## Adjusting the pressure to set the volume per atom of ZnAu2GeS4 (I-42m)

At which pressure does the volume per atom of ZnAu2GeS4 (I-42m) reach 21.20 Å³, within 0.08 Å³? Calculations with SevenNet-l3i5+D3(BJ) in SevenNet 0.13.0 answer this. For this question the available settings are 0, 1.5, 3, 4.5 and 6 GPa, and the answer must be drawn from among them.

The search starts at 0 GPa, where the calculation gives 21.42 Å³. The value so far is too high. Since pressure lowers the volume per atom, the next setting lies on the side that corrects this, and it is 1.5 GPa. It gives 21.01 Å³. Neither 0 GPa nor 1.5 GPa gives a result within the tolerance, although the target of 21.20 Å³ lies between them and they are neighbours among the available settings. Of the two, 1.5 GPa is closer, at 21.01 Å³. Drawing a straight line between the two results, one reaches the target at about 0.8 GPa.